# The Debye temperature of crystals that contain hydrogen: a screening for a target value

Among 11 crystals that contain hydrogen, the aim is to find one with a Debye temperature of 452 K, within 8 K. The Debye temperature is calculated with PBEsol in VASP 6.6.1, one candidate at a time. The candidates and their known mean atomic masses are listed below.

| candidate | structure | mean atomic mass (u) |
|---|---|---|
| SrH2 | Pnma | 30 |
| BaSrH4 | P4/mmm | 38 |
| Na2HCl | P4/mmm | 21 |
| Li3HF2 | C2/c | 10 |
| Cs2CdPbH6 | Fm-3m | 59 |
| Zr3TiH8 | I4/mmm | 27 |
| Cs2LiGaH6 | P-3m1 | 35 |
| KNa3H4 | Pm-3m | 14 |
| NaAgH2O2 | Pma2 | 27 |
| NaHO | Pbcm | 13 |
| BaGaSiH | P3m1 | 59 |

Earlier results for crystals that contain hydrogen show that the mean atomic mass and the Debye temperature mostly move in opposite directions. This trend guides the choice of candidates.

1. First, NaAgH2O2 is examined. Its Debye temperature is 271 K.
2. Since the result is too low, a candidate with a lower mean atomic mass is chosen. Li3HF2 has a mean atomic mass of 10 u and gives 796 K.
3. The last two results define a straight line that meets the target at a mean atomic mass near 21 u. The candidate Na2HCl, with 21 u, comes closest. The calculation gives 371 K.
4. A linear estimate based on the two most recent results suggests a mean atomic mass of about 19 u. The nearest remaining crystal is KNa3H4, whose mean atomic mass is 14 u. It gives 438 K.
5. Drawing a straight line through the two latest results gives a mean atomic mass of roughly 13 u. Among those left, NaHO lies nearest, at 13 u. It yields 456 K.

With this result the sought crystal is found. The search is complete.